The question was at which thickness of a film with (001) faces the electron affinity of Na3AsS4 (P-42_1c) reaches 4.05 eV, within 0.01 eV. We answered it with PBE calculations in VASP. Runs were only possible at 7.2, 10.8, 14.4 and 18 Å.

A first run was made at 18 Å and gave 4.24 eV. After the first run at the end of the range gave too high a value, the only settings left were on one side of it. We ran 10.8 Å next. The result was 4.14 eV. The change was in the right direction and not large enough, so the next run went further, to 7.2 Å, giving 4.04 eV. With that, the target was met and the search was closed.